Which of 10 crystals of four elements has a band gap of 0.268 eV, within 0.060 eV? The band gap is calculated for one candidate at a time with PBEsol in Quantum ESPRESSO 7.5.

For each candidate, the mean nearest-neighbour distance is already known from earlier calculations. The values follow.

| candidate | structure | mean nearest-neighbour distance (Å) |
|---|---|---|
| MnAl4HgSe8 | F-43m | 2.536 |
| CdSn3Pb2Te6 | P4/mmm | 3.084 |
| CsNb2BiO7 | P4/mmm | 2.102 |
| TiNbMoN3 | Amm2 | 2.154 |
| AlIn3SbAs3 | P3m1 | 2.618 |
| Ca3Hf4SnO12 | Im-3 | 2.151 |
| Ti2NbCN2 | P-3m1 | 2.138 |
| TiGe2SnO6 | P4/mmm | 2.085 |
| SrSc2TiO6 | P4/mmm | 2.117 |
| ScP2S4Cl | P4/mmm | 2.352 |

The candidates are crystals of four elements. In earlier results for such crystals, a larger mean nearest-neighbour distance mostly went with a smaller band gap. This rule guides the search. TiGe2SnO6 goes first and gives 1.525 eV. The result is above the target, so a crystal with a larger mean nearest-neighbour distance comes next. This is ScP2S4Cl, with 2.352 Å. Its result is 0.000 eV. That is too low. The next candidate has a smaller mean nearest-neighbour distance. It is TiNbMoN3, at 2.154 Å, and it gives 0.000 eV. The result is below the target, so a crystal with a smaller mean nearest-neighbour distance comes next. This is SrSc2TiO6, with 2.117 Å. Its result is 0.227 eV. This is the crystal that was sought. The search ends.